# Which of the crystals that contain aluminium has the wanted bulk modulus

The task is to find, among 13 crystals that contain aluminium, one with a bulk modulus of 99 GPa within 5 GPa. Each candidate is calculated in turn with PET-OMat-S in UPET. Known formation energies of the candidates, from earlier calculations, are listed below.

| candidate | structure | formation energy (eV/atom) |
|---|---|---|
| Al4Ga2Sb3P3 | Pm | -0.270 |
| AlGa2SbAs2 | Imm2 | -0.269 |
| Al3Mo2 | I4/mmm | -0.099 |
| AlIn5Sb3As3 | P3m1 | -0.160 |
| Al2GaP3 | P3m1 | -0.559 |
| Al3AgPtRh | P4mm | -0.688 |
| TiAl2Pt3 | P-3m1 | -0.949 |
| AlGa6Sb7 | Cm | -0.141 |
| Al5Co4Ru | P4/mmm | -0.607 |
| Ti2AlAg | P4/mmm | -0.193 |
| Al7Co | C2/m | -0.082 |
| AlGa3SbAsP2 | Aem2 | -0.343 |
| Al3Co8Si5 | P1 | -0.586 |

To choose the next candidate, use the trend seen earlier for crystals that contain aluminium: those with a higher formation energy mostly have a lower bulk modulus.

For Al3Co8Si5, the first candidate, the calculation gives 194 GPa. Since the value is too high, the search moves to a higher formation energy. The choice is Al3Mo2 (-0.099 eV/atom), which gives 141 GPa. To bring the value down, Al7Co is taken next, since its formation energy is higher (-0.082 eV/atom). The result is 96 GPa. Since this result meets the target within the tolerance, this crystal is the answer.